Which of 14 crystals that contain gallium has a band gap of 4.0 eV, within 0.1 eV? I calculated the band gap with optB88-vdW in SIESTA, one candidate at a time. The structures themselves come from an earlier relaxation with PBEsol. For every candidate, the mean atomic mass is already known:

| candidate | mean atomic mass (u) |
|---|---|
| AlGaIn2As4 (Pm) | 78.25 |
| Al2GaN3 (P3m1) | 27.62 |
| AlGaIn2O6 (R3) | 42.23 |
| Ga3SbAs2 (C222) | 80.13 |
| Ga2InP3 (Imm2) | 57.86 |
| TaGaO4 (I4_1/amd) | 52.44 |
| GaInSbAs (P3m1) | 95.31 |
| Sc3GaIn2N6 (C2/m) | 43.19 |
| Y2GaBN4 (Pm) | 39.30 |
| Ga2IrRu (Heusler) | 108.18 |
| Al3Ga2InAs4P2 (P1) | 58.07 |
| Al3GaIn2N6 (Cm) | 38.70 |
| LiGaO2 (R-3m) | 27.17 |
| YAlGaN3 (Imm2) | 37.94 |

Earlier results for crystals that contain gallium show that those with a higher mean atomic mass mostly have a smaller band gap, and I used this to guide my choice. I started with YAlGaN3, which gives 1.6 eV. Since the value is too low, I chose LiGaO2, with a mean atomic mass of 27.17 u, which is lower. The result is 4.0 eV. So this is the crystal the search was meant to find.